Goal: a density of 5.934 g/cm³, within 0.200 g/cm³. Candidates: 16 crystals that contain manganese. Method: PBE in VASP, one candidate per run. The mean atomic mass of each candidate is already known:

\begin{tabular}{lrr}
\hline
candidate & structure & mean atomic mass (u) \\
\hline
GdMnPb & P6\_3/mmc & 139.80 \\
Mn3CoTe4 & P-3m1 & 91.77 \\
MnFeCoNi & P4mm & 57.10 \\
Mn2CdFe4Pb & R-3m & 81.61 \\
MnCuTe2 & P-3m1 & 93.42 \\
MnCo9PdPt & P3m1 & 73.90 \\
MnFeCoNi & P2/m & 57.10 \\
ScMn2BiO6 & R3 & 45.98 \\
MnGeO4 & Cmmm & 31.93 \\
MnSi & P2\_13 & 41.51 \\
MnNi2Au & Pmm2 & 92.32 \\
ScMn5Sn2C2 & I4/mmm & 58.11 \\
Mn3GaFe3Ge & P4mm & 59.34 \\
Mn2CdNi & P4/mmm & 70.24 \\
Mn3SeS2 & I-4m2 & 51.32 \\
SrV4Mn3O12 & Im-3 & 32.41 \\
\hline
\end{tabular}

The rule for crystals that contain manganese is simple. A higher mean atomic mass mostly comes with a higher density. So mean atomic mass guides the search.

Start with MnCo9PdPt. The result is 10.271 g/cm³. The result is above the target. We pick a crystal with a lower mean atomic mass. This is SrV4Mn3O12, at 32.41 u. It gives 5.170 g/cm³. Draw a straight line through the last two results. It meets the target at a mean atomic mass of about 38.62 u. So we try MnSi, whose mean atomic mass is 41.51 u. It gives 5.984 g/cm³. The result meets 5.934 g/cm³. This is the crystal we sought, found after three runs.